At which biaxial strain in the (0001) plane does the band gap of SnSeS (P3m1) reach 0.781 eV, within 0.006 eV? Calculations with PBE+D3(BJ) in ABINIT 10.8.3 answer this question. For this search, the permitted settings are -0.5, 0, +0.5 and +1 % and no others.

At 0 %, the first run gives 0.742 eV. With the value below the target and only one run so far, a second run at −0.5 % is needed. It yields 0.779 eV. This lies within the tolerance, and the search ends here.